To find the biaxial strain in the (0001) plane at which CuRhO2 (R-3m) attains a minimum direct gap of 2.153 eV, within 0.010 eV, we performed a series of GLLB-SC calculations with GPAW. The structures entering the calculations were taken from an earlier relaxation with PBEsol. Since runs are possible only at -1.5, 0, +1.5 and +3 %, the answer is restricted to these values.

The search started from 0 %, which gives a value of 2.040 eV. With the value below the target and only one run available, we probed the dependence with a calculation at +3 %, which gives 2.171 eV. The results at 0 % and +3 % enclose the target, and a run at +1.5 %, between these two, gives 2.123 eV. The target of 2.153 eV falls between the results obtained at +1.5 % and +3 %, which are neighbours among the available settings. Neither result is within the tolerance, however, and the search therefore found no setting. The closest is +3 %, which gave 2.171 eV, while linear interpolation puts the crossing at about +2.4 %.